# Finding the pressure that gives Rh (fcc) the wanted volume per atom

We seek the pressure at which Rh (fcc) attains a volume per atom of 13.954 Å³ to within 0.030 Å³, determining it through GFN1-xTB calculations in tblite 0.8.0. Only the settings 0, 2, 4, 6 and 8 GPa are accessible to the calculations, which restricts the comparison to these points.

The search begins at 0 GPa, where the result is 14.251 Å³. The result so far was too high, and since pressure lowers the volume per atom, the next run used 4 GPa, which gave 13.972 Å³. This lies within the tolerance, and the search ended there.